Searching over pressure for a target volume per atom in SiGe (zinc blende)

Our question: at what pressure does the volume per atom of SiGe (zinc blende) reach 20.30 Å³, within 0.06 Å³? We answer it with LDA calculations in Quantum ESPRESSO 7.5. The available settings are 0, 2, 4 and 6 GPa. No values in between can be computed here.

The first run is at 0 GPa. It gives 20.75 Å³. We are too high at the moment. Recall that pressure lowers the volume per atom. This points us to 2 GPa, which gives 20.30 Å³. This is close enough to the target of 20.30 Å³. We stop here.